Candidates from crystals of space group R-3m that contain nitrogen for a given effective electron mass

Question: which of 10 crystals of space group R-3m that contain nitrogen has an effective electron mass of 0.387 mₑ, within 0.005 mₑ? The effective electron mass is calculated for one candidate at a time, with r2SCAN in VASP 6.6.1.

The table below gives the band gap of the candidates as found in earlier calculations.

| candidate | band gap (eV) |
|---|---|
| ZnSiN2 | 2.88 |
| LuAl2CNO | 0.58 |
| HfZnN2 | 1.98 |
| YAl2CNO | 0.56 |
| Sc4GaN5 | 0.75 |
| Y2ScGaN4 | 0.99 |
| GdInN2 | 1.52 |
| Sc4AlN5 | 0.53 |
| Sc4InN5 | 0.85 |
| SiGe5N8 | 2.66 |

For crystals of space group R-3m that contain nitrogen, earlier results link a larger band gap with a larger effective electron mass in most cases. Candidates are picked with this in mind.

Starting with Sc4GaN5, the effective electron mass comes out at 0.345 mₑ. The result lies below the target. The next candidate therefore has a larger band gap: Y2ScGaN4, at 0.99 eV, which gives 0.347 mₑ. To bring the value up, GdInN2 is chosen (band gap 1.52 eV, larger). Result: 0.158 mₑ. For GdInN2 the value went the wrong way. The band gap alone does not decide the outcome. To bring the value up, ZnSiN2 is chosen (band gap 2.88 eV, larger). Result: 0.424 mₑ. Drawing a straight line through the two latest points gives a band gap of roughly 2.69 eV. SiGe5N8, with 2.66 eV, is nearest and yields 0.390 mₑ. SiGe5N8 meets the target with 0.390 mₑ, after five runs.